Volume per atom of ZnTe (zinc blende) as a function of strain along [001] under uniaxial stress

Task: find the strain along [001] under uniaxial stress at which ZnTe (zinc blende) has a volume per atom of 28.75 Å³, give or take 0.02 Å³. Each run uses r2SCAN in VASP 6.6.1. Calculations can be run at -1.2, 0, +1.2 and +2.4 %, and at no other setting.

Run one, at 0 %, returns 28.55 Å³. The current value is too low. It is known that stretching a crystal usually gives it more volume. This points towards +1.2 %, which gives 28.65 Å³. A linear estimate from the last two points puts the target near +2.4 %. We run at +2.4 %, the closest setting on offer, and get 28.75 Å³. This is close enough: 28.75 Å³ at +2.4 %. The search is over after three runs.

For reference, the runs are set out below in the order in which they were done.

| strain (%) | volume per atom (Å³) |
|---|---|
| 0 | 28.55 |
| 1.2 | 28.65 |
| 2.4 | 28.75 |